I want to find which of 9 crystals that contain nickel has a density of states near the Fermi level of 1.537 states/eV per atom, within 0.050 states/eV per atom. I calculate the density of states near the Fermi level for one candidate at a time with PW91 in SIESTA. All geometries come from an earlier relaxation with PBE. I list the known mean atomic mass of every candidate here:

```
candidate	mean atomic mass (u)
La2AlGa3Ni2 (Cmmm)	78.92
MnInNiSn (F-43m)	86.79
MnCoNi2 (Pmmm)	57.81
NiRuSi4 (P4/mmm)	45.35
Mn2NiAg (P4/mmm)	69.11
Sc2Ni2Sn (P4/mbm)	65.20
Ni2SiGe (P2_1/m)	54.53
NiPt (R-3m)	126.89
Ni3Pd (Cmmm)	70.62
```

Previous results for crystals that contain nickel link a higher mean atomic mass with a higher density of states near the Fermi level in most cases, and I choose the next candidate with that in mind.

The first candidate is Mn2NiAg, and its density of states near the Fermi level comes out as 0.609 states/eV per atom. That is too low, so next is a crystal with a higher mean atomic mass: NiPt, at 126.89 u. It gives 1.529 states/eV per atom. Close enough to 1.537 states/eV per atom. This is the one.